The task was to identify which of 11 crystals that contain selenium has a band gap of 3.4 eV within 0.1 eV. The band gap was computed successively for individual candidates with HSE06 in VASP. These calculations were performed on structures relaxed earlier with PBEsol. For all candidates, the mean atomic mass is known in advance, as listed below.

| candidate | mean atomic mass (u) |
|---|---|
| Zn5Se2S3 (I-4m2) | 58.1 |
| BeSe (zinc blende) | 44.0 |
| InSe (NiAs type) | 96.9 |
| TiTlSeO (Pmm2) | 86.8 |
| CrCuTeSe (P3m1) | 80.5 |
| Mg5HgTe4Se2 (P3m1) | 82.5 |
| Be5SeS4 (I-4m2) | 25.2 |
| WSe3 (P6/mmm) | 105.2 |
| KLiSe2 (P6_3/mmc) | 51.0 |
| Mg2TeSe (R3m) | 63.8 |
| MnZn3Te3Se (Amm2) | 89.1 |

The choice of candidates was guided by earlier results for crystals that contain selenium, in which a higher mean atomic mass mostly goes with a smaller band gap.

The search started with Mg5HgTe4Se2, whose band gap comes out as 1.4 eV. The value lies below the target. The next candidate, KLiSe2, has a lower mean atomic mass of 51.0 u and gives 1.2 eV. Contrary to the rule of thumb, the result for KLiSe2 moved away from the target, indicating that the mean atomic mass is not the only factor. With the value below the target, the search moved to Be5SeS4, a crystal with a lower mean atomic mass (25.2 u), which gives 3.7 eV. Since the result is too high, BeSe, whose mean atomic mass is higher at 44.0 u, was calculated next, giving 3.5 eV. With the tolerance met, this crystal is identified as the one sought.